### Thickness of a film with (001) faces as a means of setting the minimum direct gap of TiO2 (I4_1/amd)

This entry records the search for the thickness of a film with (001) faces at which the minimum direct gap of TiO2 (I4_1/amd) reaches 1.81 eV, within 0.01 eV. Each run is a PBEsol calculation performed in the unnamed code. Calculations are available only at the following settings: 7.2, 12, 16.7 and 21.5 Å.

The first run, at 16.7 Å, gives 1.78 eV. The value is too low, and one run alone does not indicate how the setting should change. A second calculation at 7.2 Å yields 1.91 eV.

Since the target falls between the values obtained at 7.2 Å and 16.7 Å, an intermediate setting, 12 Å, is tried next. The result is 1.81 eV. The deviation from the target is within the tolerance, and the search stops here.